At which biaxial strain in the (001) plane does the mean nearest-neighbour distance of PdPtSi2 (Pmn2_1) come to 2.4382 Å? We accept results within 0.0008 Å. The calculations use PBE in VASP. Only the following settings are possible for the runs: -3, -2, -1 and 0 %.

We begin with a run at -2 %. It gives 2.4332 Å.
The value so far is too low. We know that stretching a crystal usually moves its atoms apart. So the next run used -1 %. It gave 2.4385 Å.
This is within the tolerance, and the search is finished.
Between the runs, interpolation gives about -1.06 % for exactly 2.4382 Å.